The aim of this search is to find which of 15 crystals that contain gallium has a shear modulus of 35 GPa, within 3 GPa. The shear modulus is calculated for one candidate at a time with r2SCAN in the unnamed plane-wave code. Earlier calculations provide the mean nearest-neighbour distance for every candidate, as set out in the following table.

\begin{tabular}{lr}
\hline
candidate & mean nearest-neighbour distance (Å) \\
\hline
AlGaInSb3 (Cm) & 2.69 \\
YScGa2O6 (R3) & 2.01 \\
GaBP2 (P-4m2) & 2.11 \\
Li2GaPt (F-43m) & 2.60 \\
AlGaAg2Se4 (I-4) & 2.47 \\
AlGaIn2O6 (P-6m2) & 1.96 \\
AlGaHgSe2 (C2/m) & 2.70 \\
GaInAg2Te4 (I-4) & 2.70 \\
Ga2Au (CdI2 type) & 2.68 \\
GaInAsP (P-4m2) & 2.47 \\
AlGaBSb3 (Imm2) & 2.51 \\
YGaO3 (R3c) & 2.00 \\
ScAl3Ga2N6 (P3m1) & 1.92 \\
Ga4Sb2AsP (Pm) & 2.47 \\
GaIn3N4 (P3m1) & 2.07 \\
\hline
\end{tabular}

Within crystals that contain gallium, earlier results suggest that the shear modulus is mostly lower where the mean nearest-neighbour distance is larger. The candidates are chosen with this in mind. The search started from AlGaIn2O6, for which the calculated shear modulus is 90 GPa. The last result is too high, so a crystal with a larger mean nearest-neighbour distance was taken next: AlGaBSb3, with a mean nearest-neighbour distance of 2.51 Å. It gave 41 GPa. A linear estimate from the last two results suggests a mean nearest-neighbour distance of roughly 2.58 Å. The closest remaining candidate is Li2GaPt, with 2.60 Å, whose calculation yielded 37 GPa. The result matches the target of 35 GPa, so this is the crystal that was looked for.